At what strain along [110] under uniaxial stress does the volume per atom of TiSnPb2O6 (P4mm) come to 14.303 Å³, within 0.010 Å³? The runs below, done with rVV10 in the unnamed code, answer this. Keep in mind that we can run it at -2, -1, 0, +1 and +2 %, and at no other setting.

The first run, at 0 %, gave 14.478 Å³. This is above the target, but a single run doesn't show which way to move. A second run at -1 % gave 14.515 Å³.

Since the last step took the result further from the target, the next run was at +2 %, in the opposite direction. It gave 14.298 Å³. This result is close enough to 14.303 Å³, so no further runs are needed. The search took three runs in total.

Here are all the runs described above, in the order I made them.

| strain (%) | volume per atom (Å³) |
|---|---|
| 0 | 14.478 |
| -1 | 14.515 |
| 2 | 14.298 |